This search examines 12 crystals of space group Pm for a Young's modulus of 213.44 GPa, with a tolerance of 10.00 GPa. Each candidate is calculated individually with PET-OMat-S, using UPET 0.3.1. The candidates and their mean nearest-neighbour distance, as known from earlier calculations, are given in the table below.

\begin{tabular}{lr}
\hline
candidate & mean nearest-neighbour distance (Å) \\
\hline
Mg3Zn5Cd2Te10 & 2.726 \\
NiPdIr2Ge4 & 2.459 \\
Hf3VB4 & 2.123 \\
ZnAl6SiN8 & 1.845 \\
TiPt7Si5Ge3 & 2.476 \\
Pd3PtGe4 & 2.514 \\
Fe3NiB4 & 1.962 \\
Co2Ag2Si3Ge & 2.375 \\
Mg2BeCd2HgSe6 & 2.501 \\
HfV3Si4 & 2.465 \\
Fe3CoB4 & 1.964 \\
CoPtSi2 & 2.328 \\
\hline
\end{tabular}

For crystals of space group Pm, earlier results indicate that the Young's modulus is mostly lower where the mean nearest-neighbour distance is larger. This trend is used to choose the next candidate.

For Mg2BeCd2HgSe6, the first candidate, the Young's modulus comes out as 45.46 GPa. The value is below the target. A smaller mean nearest-neighbour distance is therefore sought, and Hf3VB4 (2.123 Å) is calculated next, giving 375.39 GPa. According to a linear estimate based on the last two results, the target corresponds to a mean nearest-neighbour distance of about 2.309 Å. CoPtSi2, at 2.328 Å, is the closest candidate remaining and gives 217.15 GPa. It is thus the crystal that was sought, and the search ends here.